The question is at which strain along [0001] under uniaxial stress the volume per atom of PtTe2 (CdI2 type) reaches 25.258 Å³, within 0.020 Å³. This can be answered with calculations using rev-vdW-DF2 in VASP. Only the following settings can be run: 0, +1, +2 and +3 %.

The first calculation is at 0 % and yields 25.086 Å³.

Here it helps to recall that stretching a crystal usually gives it more volume. The value is currently too low, so the next run uses +1 % and gives 25.248 Å³. That falls within the tolerance around the target, which ends the search.